We search for the biaxial strain in the (11-20) plane that brings the density of Zr3HfMo2N6 (P-3m1) to 8.610 g/cm³, allowing 0.010 g/cm³, using PET-MAD-S 1.6 in UPET 0.3.1. The setting can take the values -1, -0.5, 0, +0.5 and +1 %, and runs at intermediate settings are not possible.

The first run, at −1 %, gives 8.765 g/cm³. The value so far is too high. Since stretching a crystal usually lowers its density, the next run moves to −0.5 %. It gives 8.714 g/cm³. The straight line through the last two results meets the target at roughly +0.52 %. Running at the nearest setting, +0.5 %, gives 8.612 g/cm³. The result is close enough to 8.610 g/cm³, and no further runs are needed.

The table below lists all runs described above, in the order in which they were made.

| strain (%) | density (g/cm³) |
|---|---|
| −1 | 8.765 |
| −0.5 | 8.714 |
| 0.5 | 8.612 |